**Selection among films with (001) faces that contain oxygen by band gap**

The aim is to find, among 13 films with (001) faces that contain oxygen, a crystal whose band gap equals 2.47 eV to within 0.20 eV. Candidates are evaluated successively by r2SCAN calculations with VASP. The following table gives the mean nearest-neighbour distance of the candidates, taken from previous calculations.

| candidate | crystal structure | film | mean nearest-neighbour distance (Å) |
|---|---|---|---|
| BeO(001) | P4_2/mnm | 8.1 Å | 1.571 |
| YVO4(001) | I4_1/a | 11.1 Å | 1.817 |
| LiFeO2(001) | I4_1/amd | 8.1 Å | 2.008 |
| Ba2MoO4(001) | I4/mmm | 6.7 Å | 2.253 |
| TiO2(001) | P2_1/c | 10.0 Å | 1.842 |
| TaNO(001) | C2/m | 19.2 Å | 1.939 |
| Ba2PdO3(001) | Immm | 13.2 Å | 2.259 |
| SiO2(001) | C2/c | 10.3 Å | 1.577 |
| CaSO4(001) | Cmcm | 10.5 Å | 1.616 |
| Sc2TaNbO8(001) | Immm | 10.3 Å | 1.975 |
| MgSiO3(001) | C2/c | 4.9 Å | 1.690 |
| BaTeO3(001) | P2_1/m | 20.3 Å | 2.047 |
| YCrO3(001) | Pnma | 7.8 Å | 2.003 |

Earlier results for films with (001) faces that contain oxygen show that those with a larger mean nearest-neighbour distance mostly have a smaller band gap. This tendency guides the choice of candidates. Calculation of the band gap of Ba2MoO4(001), the first candidate, gives 0.00 eV. The result being too low, the search proceeds to Sc2TaNbO8(001), whose mean nearest-neighbour distance of 1.975 Å is smaller. It returns 2.46 eV. Accordingly, this is the crystal in question, and the search ends here.